We seek, among 10 crystals of space group P3m1 that contain sulfur, a crystal with a bulk modulus of 62.20 GPa to within 2.00 GPa. Each candidate is calculated in turn with PET-MAD-S 1.6, using UPET.

Earlier calculations provide the volume per atom for every candidate, as collected below.

```
candidate   volume per atom (Å³)
Cd8Te4Se3S                 31.52
Cu2SeS                     18.59
Cd5HgTe3S3                 30.16
Ga2CS                      16.02
ZnCdSeS                    24.05
Zn3CdS4                    20.95
Mg6TeSeS4                  24.90
Cu3SeS2                    18.13
Hg4Se3S                    28.88
Zn4TeSeS2                  22.52
```

Earlier results for crystals of space group P3m1 that contain sulfur show that those with a larger volume per atom mostly have a lower bulk modulus. This guides the choice among the candidates.

The search starts with Hg4Se3S, and the result is 48.13 GPa. Being too low, this points towards a smaller volume per atom. The candidate Mg6TeSeS4, with a volume per atom of 24.90 Å³, gives 51.28 GPa. To raise the result, a crystal with a smaller volume per atom is chosen, namely Zn4TeSeS2 at 22.52 Å³, and it yields 62.74 GPa. Zn4TeSeS2 meets the target with 62.74 GPa, after three runs in all.